At which thickness of a hydrogen-capped film with (111) faces does the electron affinity of C (diamond) reach 1.299 eV, within 0.020 eV? To answer this, calculations with LDA in ABINIT 10.8.3 are run at several settings. The structures used here were not relaxed with the same method but had been relaxed beforehand with PBEsol. In answering it, we can draw only on calculations at 4.1, 8.2, 12.3 and 16.4 Å, the settings at which runs are possible.

At 8.2 Å, the initial run gives a value of 1.065 eV.

Because the value falls short of the target and one point alone does not reveal the trend, we add a run at 4.1 Å, which yields 1.308 eV. The result is close enough to the target value of 1.299 eV to fall within the tolerance, and the search is complete after two runs.